The aim of this search is to find which of 13 films with (110) faces has a maximum atomic spin moment of 0.5 μB, within 0.1 μB. The maximum atomic spin moment is calculated with PBE in FLEUR for one candidate at a time.

For each candidate, the density of states near the Fermi level is already known from earlier calculations. These values are listed below.

| candidate | crystal structure | film | DOS within 0.2 eV of the Fermi level (states/eV per atom) |
|---|---|---|---|
| Al2CoRh(110) | P4/mmm | 4.2 Å | 0.896 |
| Hf2Fe3Co5(110) | – | 10 Å, Hf at the surface | 0.635 |
| CoPt(110) | P4/mmm | 7.6 Å | 1.497 |
| BeFeNi2(110) | P4/mmm | 3.6 Å | 0.867 |
| Fe2CoNi(110) | Pmmm | 8.2 Å | 1.173 |
| VCo2Sn(110) | Heusler | 4.3 Å | 1.341 |
| FeNi(110) | P4/mmm | 8.9 Å | 0.873 |
| Fe2NiCu(110) | P4/mmm | 7.1 Å | 0.816 |
| Fe2RuOs(110) | – | 8 Å, Os at the surface | 1.304 |
| Co(110) | fcc | 12.4 Å | 1.150 |
| Mn2Fe3Ni5(110) | – | 9 Å, Mn at the surface | 0.878 |
| MnCoPd2(110) | Pmmm | 8.9 Å | 0.985 |
| MnGa(110) | P4/mmm | 9.6 Å | 0.675 |

The choice was guided by a trend seen in earlier results for films with (110) faces, namely that a higher density of states near the Fermi level mostly comes with a smaller maximum atomic spin moment.

The first calculation is made for MnCoPd2(110) and gives 4.0 μB.

This is too high, so a crystal with a higher density of states near the Fermi level is tried next: VCo2Sn(110), whose density of states near the Fermi level is 1.341 states/eV per atom. It gives 0.0 μB.

By a linear estimate from the last two runs, the target lies at a density of states near the Fermi level of about 1.296 states/eV per atom. The calculation for the nearest remaining candidate, Fe2RuOs(110) with 1.304 states/eV per atom, gives 2.7 μB.

After three runs, the search stops here. The density of states near the Fermi level of the wanted crystal should lie between 1.304 states/eV per atom and 1.341 states/eV per atom, as follows from the results gathered so far and from the rule used to guide the search. No untried candidate has a density of states near the Fermi level in this range, and the nearest value found was 0.0 μB for VCo2Sn(110).